We look for a crystal with a band gap of 1.3 eV, give or take 0.1 eV, among 10 crystals of space group Cm. Each candidate is calculated in turn with PBEsol in GPAW. Structural relaxation was done beforehand with PBE. Each candidate's mean atomic mass is already available and is shown in the table.

```
candidate      mean atomic mass (u)
AlGa2SbAs2                     73.0
ScAl2GaO6                      26.5
AlGa2InSb2As2                  84.3
WMoSi2Ge2                      80.2
Si3Ge2C5                       29.0
Zn4TeSeS2                      66.5
ZnHg2Se2S                     109.4
SiGe2Sn3C6                     50.1
Zn2SeS                         60.4
Al6Sb3As2P                     59.0
```

In crystals of space group Cm, as earlier results show, the band gap mostly decreases as the mean atomic mass becomes higher. This served as our guide in the search.

1. Our first candidate, WMoSi2Ge2, gives a band gap of 0.0 eV.
2. The last result falls short, so we go to SiGe2Sn3C6, where the mean atomic mass is lower (50.1 u). The calculation gives 1.1 eV.
3. Since the value is too low, the next choice is Si3Ge2C5, with a lower mean atomic mass of 29.0 u. Its result is 1.3 eV.

That matches the target of 1.3 eV, and the search stops after three runs.